### Finding a chosen shear modulus among crystals that contain gold

Which of these 13 crystals that contain gold has a shear modulus of 10 GPa, within 2 GPa? The shear modulus is calculated with PET-OMAD-S in UPET, one candidate at a time. The table below lists the volume per atom of each candidate, taken from earlier calculations.

```
candidate     structure  volume per atom (Å³)
GaAuO2         P6_3/mmc                11.948
AgAuHgSiTe4         I-4                30.620
InAgAu2            P3m1                18.177
SrGa2Au3         P6/mmm                19.988
Li4Au2SnPb          R3m                17.324
MgAlAu2        P6_3/mmc                17.605
CuAu3Sn4           C2/m                21.434
Zr3Au             Pm-3n                20.183
CsAu4Se3         P4/mmm                23.827
Ag3AuSn4           P2/m                22.492
AuPt7             Fm-3m                15.223
Sc3CuAu2Si3        Amm2                16.308
AlAu3        Cu3Au type                16.437
```

Earlier results for crystals that contain gold show that those with a larger volume per atom mostly have a lower shear modulus, which helps guide the choice.

The first crystal calculated is AuPt7. Its shear modulus is 41 GPa.

Since the result is above the target, a crystal with a larger volume per atom comes next. Ag3AuSn4, at 22.492 Å³, gives 18 GPa.

Drawing a straight line through the two latest results, the target should lie near a volume per atom of 25.020 Å³. The closest remaining candidate is CsAu4Se3 (23.827 Å³), which yields 10 GPa.

This crystal is within the tolerance, and the search is complete.